Finding the strain along [001] under uniaxial stress that gives WMo7 (Im-3m) a chosen mean nearest-neighbour distance

The task is to find the strain along [001] under uniaxial stress at which WMo7 (Im-3m) has a mean nearest-neighbour distance of 2.7254 Å, within 0.0008 Å, using EAM in LAMMPS 22 Jul 2025. Calculations are available only at -3, -2, -1 and 0 %.

The first result, at 0 %, is 2.7315 Å. The value so far is too high. Since stretching a crystal usually moves its atoms apart, the next setting is −2 %, which gives 2.7238 Å. The target lies between the results at −2 % and 0 %, so the next run is at −1 %, between them. It gives 2.7276 Å. The target of 2.7254 Å falls between the results for the adjacent settings −2 % and −1 %, and neither is within the tolerance. Interpolation gives about −1.6 %. Of the settings available, −2 % is closest, with 2.7238 Å.